Search among 12 crystals of space group Cm for one with a shear modulus of 29.77 GPa, with a tolerance of 3.00 GPa. The shear modulus of each candidate is calculated in turn, with SevenNet-0 in SevenNet 0.13.0. Earlier calculations already give the mean nearest-neighbour distance of every candidate, listed below.

| candidate | mean nearest-neighbour distance (Å) |
|---|---|
| Zn5CdSe3S3 | 2.4090 |
| Ge3SnTe3Se | 2.8074 |
| K4AgAuBiSb | 3.1748 |
| ZrSiN2O | 1.7837 |
| Al3GaIn2N6 | 1.9539 |
| Hf2TiVO8 | 1.9146 |
| La2TaSbO8 | 2.0488 |
| Li3AlGa2S5O | 2.2852 |
| BaSrIn2O5 | 2.2154 |
| Ti3VO8 | 1.8553 |
| In6Sb2AsP3 | 2.6345 |
| AlGa9In2N12 | 1.9648 |

Among crystals of space group Cm, a larger mean nearest-neighbour distance has mostly gone with a lower shear modulus in earlier results, so the choice is made with that in mind. A first calculation on In6Sb2AsP3 returns 14.46 GPa. Since this falls short, a candidate with a smaller mean nearest-neighbour distance is chosen: Zn5CdSe3S3 (2.4090 Å), which returns 23.06 GPa. The linear estimate from the last two results is a mean nearest-neighbour distance of about 2.2331 Å. Of the crystals left, BaSrIn2O5, at 2.2154 Å, is nearest, and it gives 39.88 GPa. A linear estimate from the last two results places the target near a mean nearest-neighbour distance of 2.3318 Å. The closest remaining candidate is Li3AlGa2S5O (2.2852 Å), which gives 27.80 GPa. Found it. This crystal meets the tolerance after four runs.